Searching films with (11-20) faces for a target electron affinity

The electron affinity should be 4.6 eV, within 0.1 eV. Candidates: 13 films with (11-20) faces, calculated in turn with LDA in CP2K 2026.2. Structures were relaxed beforehand with PBEsol.

Earlier calculations give the band gap of each candidate:

| candidate | crystal structure | film | band gap (eV) |
|---|---|---|---|
| Pb5TeSeS3(11-20) | R3m | 4.3 Å | 1.453 |
| GaAlN2(11-20) | P3m1 | 9.4 Å | 2.348 |
| ZnGeO3(11-20) | R-3 | 7.5 Å | 1.881 |
| GeSn2Te2Se(11-20) | P3m1 | 8.5 Å | 0.585 |
| GaInSbAs(11-20) | P3m1 | 8.6 Å | 0.956 |
| YAlO3(11-20) | R-3c | 7.9 Å | 3.912 |
| AlGa2N3(11-20) | P3m1 | 9.5 Å | 1.868 |
| AlIn2Sb2As(11-20) | P3m1 | 6.6 Å | 0.232 |
| SiPbC2(11-20) | P3m1 | 6.8 Å | 0.236 |
| In2CS(11-20) | R3m | 5.7 Å | 0.357 |
| GaBAs2(11-20) | R3m | 3.7 Å | 1.413 |
| HgSnN2(11-20) | P3m1 | 5.3 Å | 0.237 |
| MgCdSeS(11-20) | R3m | 4.2 Å | 2.575 |

The choice of candidates follows a trend seen earlier for films with (11-20) faces. Those with a larger band gap mostly have a smaller electron affinity.

First candidate: Pb5TeSeS3(11-20), electron affinity 3.6 eV. Below target. Next is AlIn2Sb2As(11-20), with a smaller band gap of 0.232 eV: 4.8 eV. Linear estimate: target near band gap 0.436 eV. In2CS(11-20), at 0.357 eV, is closest among those left and gives 4.6 eV. This crystal meets the target within the tolerance. The search stops here.